To find the share of S replaced by I at which CdZnS2 (P3m1) has a maximum gap near the Fermi level of 1.467 eV, within 0.010 eV, a series of LDA calculations was run in SIESTA. Runs can be performed at 0, 5.56, 12.5 and 25 %, and at no settings in between.

Starting from 0 %, the first result is 1.495 eV.

The opening run sat at one end of the available settings, and the value it produced was too high. The remaining candidates all lie on one side, so 12.5 % comes next. Its result is 1.061 eV.

As the target lies between the results for 0 % and 12.5 %, we choose 5.56 %, in between, and obtain 1.466 eV.

This meets the target of 1.467 eV within the tolerance, so the search stops after three runs.